Calculations with PBE in the unnamed plane-wave code are used to find a biaxial strain in the plane normal to [001] for BP (P4_2/mnm). At that setting, the width of the top valence band should equal 3.99 eV within 0.02 eV. Calculations are available only at the following settings: -3.82, -3.3, -1.68, -0.51 and 0 %.

A first calculation at 0 % yields 3.62 eV. The value from the first run is too low. That run used the outermost setting, so nothing lies further in that direction. We therefore turn to -0.51 %, and obtain 3.67 eV.

A straight line through the last two runs reaches the target at about -3.77 %. The nearest available setting is -3.82 %. It gives 4.00 eV. The result is close enough to 3.99 eV. The search is complete after three runs.

For reference, the runs are listed below in the order in which they were made.

| strain (%) | top valence band width (eV) |
|---|---|
| 0 | 3.62 |
| -0.51 | 3.67 |
| -3.82 | 4.00 |